Picking one of the crystals of space group Cmmm by its formation energy

The task was to find a crystal with a formation energy of −2.7623 eV/atom, within 0.1000 eV/atom, among 11 crystals of space group Cmmm. Calculations used PBE in VASP, one crystal after another.

Each candidate had a mean nearest-neighbour distance from previous calculations. These values are listed below.

| candidate | mean nearest-neighbour distance (Å) |
|---|---|
| Nb4CN3 | 2.1890 |
| ZrSiS4 | 2.3713 |
| FeNi2 | 2.4996 |
| Rb2PbPBr | 3.0640 |
| ScTaAl2O7 | 1.9359 |
| TaMo | 2.7622 |
| Al6CoPt5 | 2.5826 |
| TiNb2Co9 | 2.5407 |
| Ba3ZrHf2O9 | 2.2745 |
| TiNbO4 | 2.0055 |
| HfSn3S4O4 | 2.2524 |

Earlier results for crystals of space group Cmmm showed a pattern. Those with a larger mean nearest-neighbour distance mostly had a higher formation energy. This guided the choice.

A first calculation on FeNi2 gave a formation energy of −0.0691 eV/atom. That was too high. So a crystal with a smaller mean nearest-neighbour distance came next: ScTaAl2O7, with 1.9359 Å. It gave −2.7238 eV/atom. That result lay within the tolerance. This was the crystal looked for, found after two runs.